### Searching among crystals that contain selenium for a wanted effective electron mass

The task is to find, among 10 crystals that contain selenium, one whose effective electron mass is 0.35 mₑ, within 0.01 mₑ. Candidates are calculated one after another with PBE in the unnamed plane-wave code.

Earlier calculations give the following values of minimum direct gap for the candidates:

```
candidate            minimum direct gap (eV)
SrZrAg2Se4 (Cmm2)                       1.18
ZnCd3Se4 (P-43m)                        0.61
Mg5TeSe4 (I-4m2)                        2.01
Zn3Be2Te3Se2 (R3m)                      0.82
Na3NbSe4 (I-43m)                        1.29
Mg2Cd2TeSe3 (P3m1)                      0.93
ZnBe2Cd3Se5S (P3m1)                     0.70
LuCuSeS (I4_1md)                        1.36
Hg4GeSnSe8 (C2)                         0.32
Pb6TeSe5 (P3m1)                         0.91
```

Earlier results for crystals that contain selenium show that those with a larger minimum direct gap mostly have a larger effective electron mass. We use this to guide the choice.

The first candidate is Na3NbSe4, with an effective electron mass of 0.92 mₑ. The value is above the target. A smaller minimum direct gap is therefore sought, and Hg4GeSnSe8 (0.32 eV) is calculated next, giving 0.06 mₑ. Drawing a straight line through the two latest results gives a minimum direct gap of about 0.65 eV. We take ZnCd3Se4, at 0.61 eV the closest of those left, and get 0.06 mₑ. The result is below the target, which points to a crystal with a larger minimum direct gap. For SrZrAg2Se4, with a minimum direct gap of 1.18 eV, the value obtained is 0.35 mₑ. This is the crystal we were looking for, so the search ends here.